### A crystal with the wanted effective electron mass among crystals of space group Fm-3m that contain oxygen

Using VASP with PBEsol, candidates among 12 crystals of space group Fm-3m that contain oxygen are calculated one by one until one has an effective electron mass of 0.409 mₑ, within 0.010 mₑ.

Each candidate already has a calculated band gap. These are:

| candidate | band gap (eV) |
|---|---|
| CaTi2GeO6 | 1.95 |
| SrCaHf2O6 | 3.65 |
| Sr6HfO8 | 3.64 |
| LaTaPb2O6 | 1.56 |
| Ca2ScTaO6 | 3.12 |
| NbVAg2O6 | 0.35 |
| Ba2BiPO6 | 2.65 |
| Mg2HfTiO6 | 1.19 |
| Ca2LaNbO6 | 2.97 |
| ScPb2BiO6 | 1.94 |
| Rb2NbSbO6 | 1.94 |
| LaLuAl2O6 | 3.19 |

Guide for the choice: in earlier results for crystals of space group Fm-3m that contain oxygen, band gap and effective electron mass mostly rise together.

Starting with Mg2HfTiO6, the effective electron mass comes out at 0.271 mₑ. The result lies below the target. The next candidate therefore has a larger band gap: Ba2BiPO6, at 2.65 eV, which gives 0.412 mₑ. That matches. Search done after two runs.